We seek the strain along [001] under uniaxial stress at which MgZn4O5 (C2/m) has a volume per atom of 9.672 Å³, to within 0.005 Å³, and we use r2SCAN in the unnamed plane-wave code to find it. Our calculations admit no settings other than 0, +0.75, +1.5 and +2.25 %.

The first run, at 0 %, gives 9.635 Å³. So far the value is too low. Given that stretching a crystal usually gives it more volume, the search turns to +0.75 %, where the calculation yields 9.670 Å³. With this value inside the tolerance, the search stops. It takes two runs in all.